**Selection of crystals that contain cobalt by mean nearest-neighbour distance**

The search seeks, among 13 crystals that contain cobalt, one with a mean nearest-neighbour distance of 2.526 Å to within 0.030 Å, calculating each candidate in turn with r2SCAN in VASP.

For each candidate the mean atomic mass is known beforehand:

| candidate | structure | mean atomic mass (u) |
|---|---|---|
| Li3In2CoO6 | C2/m | 33.78 |
| CoCu | NiAs type | 61.24 |
| ZrGa5Co | P4/mmm | 71.25 |
| CoNiB2 | P2_1/m | 34.81 |
| CoNi3Si2Ge2 | Pmm2 | 54.56 |
| Co6NiRh | Pmm2 | 64.40 |
| TiNbAl2Co2Pt2 | Pmmm | 87.85 |
| Ti2CoPd | Pmma | 65.27 |
| HfInFeCo | F-43m | 102.02 |
| CoSi | Pmmn | 43.51 |
| Co2Ni | Cm | 58.85 |
| Co2CuPdO4 | P2/m | 43.98 |
| CoNi2Mo2Si4 | P3m1 | 53.40 |

Among crystals that contain cobalt, a higher mean atomic mass has mostly gone with a larger mean nearest-neighbour distance in earlier results. The choice of candidates follows this rule. The first calculation, of HfInFeCo, yields 2.673 Å. The value is too high. TiNbAl2Co2Pt2 is calculated next, because its mean atomic mass of 87.85 u is lower. The result is 2.626 Å. The last two results, joined by a straight line, point to a mean atomic mass near 57.70 u. Among those left, Co2Ni at 58.85 u is closest, and it gives 2.454 Å. A straight line through the last two results puts the target at a mean atomic mass of about 70.99 u. Of those left, ZrGa5Co comes nearest (71.25 u) and gives 2.549 Å. This meets the target of 2.526 Å within the tolerance, so the crystal is the one looked for.